Task: tune the biaxial strain in the (001) plane until InAuSn (Cm) has a volume per atom of 24.767 Å³, within 0.030 Å³. All runs are PBEsol in CP2K. The available settings are limited to 0, +1, +2 and +3 %, and the answer must be sought among these.

We started at 0 % and got 24.554 Å³. The value so far is too low. Since stretching a crystal usually gives it more volume, the next run uses +2 %, which gives 24.993 Å³. A straight line through the last two runs hits the target at about +1.0 %. The nearest available setting is +1 %, which gives 24.764 Å³. Close enough to 24.767 Å³, so we're done.